Using MACE-MPA-0 in MACE 0.3.16, we search for the thickness of a film with (11-20) faces at which the surface energy of TaNbCN (R3m) equals 2.200 J/m², give or take 0.020 J/m². Calculations are available only at 4.7, 6.3, 7.8 and 9.4 Å, so the answer has to be one of these settings.

Starting at 6.3 Å, we find 2.282 J/m².

The result lies above the target, and the direction is not yet known, so we add a run at 9.4 Å. It gives 2.194 J/m². The result is therefore acceptable and no further runs are needed.